**Which pressure gives Sr2ZrTiO6 (P4/mmm) the wanted volume per atom**

We look for the pressure that brings the volume per atom of Sr2ZrTiO6 (P4/mmm) to 12.482 Å³ (tolerance 0.060 Å³), calculating with PBE in VASP 6.6.1. The calculations can be run at 0, 5, 10 and 15 GPa and at no other settings.

We start at 10 GPa and obtain 12.668 Å³. Pressure lowers the volume per atom. With the value so far too high, the search continues at 15 GPa, which yields 12.373 Å³. The search ends without a match. The target of 12.482 Å³ falls between the results of the neighbouring settings 10 GPa and 15 GPa, and both miss it by more than the tolerance. 15 GPa comes closest, at 12.373 Å³. Linear interpolation puts the target near 13.2 GPa.